Using SevenNet-l3i5 in SevenNet, we look for the biaxial strain in the (100) plane at which the volume per atom of InCuTe2 (I-42d) equals 31.04 Å³ to within 0.03 Å³. Keep in mind that calculations are available only at -0.75, 0, +0.75 and +1.5 %, so the answer has to be one of these settings.

At 0 %, the first calculation yields 31.23 Å³.

So far the result is too high. Recall that stretching a crystal usually gives it more volume. Following that, we try -0.75 % next and obtain 31.05 Å³. This is within the tolerance, so the search stops here.